The task is to find the share of Na replaced by Cs that gives NaI (rock salt) a volume per atom of 41.53 Å³. The result may differ from the target by 1.00 Å³. Each run uses PBEsol in VASP. The available settings are limited to 0, 25, 50, 75 and 100 %.

A first calculation at 0 % yields 32.79 Å³. The first run was made at a setting at one end of the range, and its value was too low, so only settings on one side remain. The next run therefore uses 25 %, which gives 41.09 Å³. This is within the tolerance of the target. The search stops here.